We have been working through 11 crystals that contain cadmium to find one with an elastic constant C12 of 64 GPa, within 2 GPa, by calculating the elastic constant C12 of each candidate in turn with MACE-MPA-0+D3(BJ) in MACE. The table below lists the formation energy of the candidates, taken from calculations carried out earlier.

```
candidate,formation energy (eV/atom)
Al2CdSiO6 (P-3m1),-2.41
InTl3CdAs4Se (R3m),-0.04
CdPb3O4 (P4mm),-1.16
Zn2Cd2Te3Se (R3m),-0.38
Zn3CdTe4 (P-43m),-0.37
MgCd4Te2Se3 (R3m),-0.59
MgZnCd2S4 (P3m1),-0.91
Cd2PbI6 (R3m),-0.92
In2Tl2CdAs4Se (R3m),-0.11
CdPbO2 (P4mm),-1.06
CdS (zinc blende),-0.68
```

Since earlier work on crystals that contain cadmium found that a higher formation energy usually accompanies a lower elastic constant C12, the candidates were chosen with this in mind.

Our starting point was MgCd4Te2Se3, for which the calculation gave 34 GPa. That was lower than wanted, so the search continued with CdPb3O4, which has a lower formation energy at -1.16 eV/atom. Its result was 63 GPa. The search therefore stopped with this crystal as the one being looked for.